The aim is to find the biaxial strain in the (001) plane at which the density of LiTi2O4 (spinel) reaches 3.58 g/cm³, within 0.01 g/cm³. This is determined by calculations with PBE in Quantum ESPRESSO. No settings other than 0, +1.5, +3 and +4.5 % are accessible in the calculations.

The first setting tested was +4.5 %, giving 3.53 g/cm³. As the result is too low and stretching a crystal usually lowers its density, the search was moved accordingly. With +1.5 %, 3.63 g/cm³ was obtained. From a straight line through the last two points, the target is expected at approximately +3.0 %, so the nearest available setting, +3 %, was used next, giving 3.58 g/cm³. With this result inside the tolerance, the search was concluded after three runs.